This section determines the biaxial strain in the (0001) plane at which Si3Ge (P3m1) has a volume per atom of 19.8 Å³, within 0.1 Å³, using PBEsol in Quantum ESPRESSO. Only the following settings are available for the runs: -2.4, -1.2, 0, +1.2 and +2.4 %.

Starting at 0 %, the calculation yields 20.6 Å³. So far the value is too high. Since stretching a crystal usually gives it more volume, the next setting lies on the side that corrects this, and −1.2 % gives 20.2 Å³. A straight line through the last two runs reaches the target at about −2.4 %. The nearest available setting is −2.4 %, which gives 19.8 Å³. This lies within the tolerance, and the search ends here.